Finding the biaxial strain in the (001) plane that gives YSc5InN7 (Cm) a desired density

Calculations with PBE in CP2K are used to determine the biaxial strain in the (001) plane at which YSc5InN7 (Cm) reaches a density of 5.24 g/cm³, allowing a deviation of 0.01 g/cm³. Calculations are available only at -2, -1, 0, +1 and +2 %, so the answer can be given only in terms of these settings.

The search begins at 0 %, where the calculation yields 5.10 g/cm³. The present value is too low. Given that stretching a crystal usually lowers its density, the appropriate step is towards −1 %, and the run at that setting returned 5.17 g/cm³. Drawing a straight line through the two most recent runs places the target at roughly −2.0 %, so the next run is made at the nearest available setting, −2 %, and gives 5.24 g/cm³. The result is thus within the tolerance, which concludes the search after three runs.